Target: a formation energy of -0.453 eV/atom for Cu2ZnSnS4 (I-4), within 0.006 eV/atom. The setting to vary is the share of S replaced by Se. All runs use PBEsol in VASP 6.6.1. Only 0, 25, 50, 75 and 100 % can be used. Other settings are not available for runs.

At 50 %, the first calculation gives -0.426 eV/atom. That is too high. The direction is not yet known. A second run goes at 100 %. It gives -0.369 eV/atom. A linear estimate from the last two runs points to about 26 %. The closest setting that can be used is 25 %. The result there is -0.456 eV/atom. This lies within the tolerance. The search took three runs.